### Search of crystals that contain nitrogen for a given band gap

Which of 12 crystals that contain nitrogen has a band gap of 1.36 eV, within 0.20 eV? Candidates are calculated one by one with rVV10 in the unnamed code. Earlier calculations supply volume per atom for all candidates, listed below.

| candidate | volume per atom (Å³) |
|---|---|
| BN (P6_3/mmc) | 9.11 |
| ZnSi4PbN2 (P-6m2) | 17.08 |
| BN (P-6m2) | 9.09 |
| H4C8N (P-1) | 10.12 |
| H2C5S2BrN2 (P2_1/c) | 14.94 |
| ZnGe4PbN2 (P-6m2) | 18.38 |
| H2C4SN (P2_1/c) | 11.49 |
| H5C4SNO4 (P-1) | 9.92 |
| Fe2As2Br3N3 (P1) | 22.16 |
| W2N3 (P6_3/mmc) | 11.52 |
| Al3BSb2N2 (Pm) | 17.43 |
| Ti4ZnPbN2 (P-6m2) | 14.50 |

The choice follows a trend seen before in crystals that contain nitrogen. A larger volume per atom there mostly means a smaller band gap.

1. Starting with W2N3, the band gap comes out as 0.00 eV.
2. This lies below the target. A crystal with a smaller volume per atom is tried next: BN (P-6m2), at 9.09 Å³. The result is 4.29 eV.
3. Straight-line estimate for volume per atom: 10.75 Å³. Of the remaining crystals, H4C8N (10.12 Å³) comes closest. Result 1.36 eV.

The result is close enough to 1.36 eV, so this crystal is the one. Search finished.